### Search for the biaxial strain in the (0001) plane that gives CoNiMo2P2 (P-62m) a target in-plane stress

At which biaxial strain in the (0001) plane does CoNiMo2P2 (P-62m) have an in-plane stress of -1.779 GPa? A deviation of up to 0.300 GPa is accepted. The search uses MACE-MPA-0 calculations run in MACE. The set of accessible settings is limited to -1, -0.5, +0.5 and +1 %.

The first run is made at -1 %. It gives -3.414 GPa. The last result was too low. It follows from physics that more stretching needs more tensile stress. The search accordingly proceeds to -0.5 %. The run gives -1.693 GPa.

The target of -1.779 GPa is met within the tolerance. The search stops here. Interpolation between the runs places the exact value of -1.779 GPa at about -0.525 %.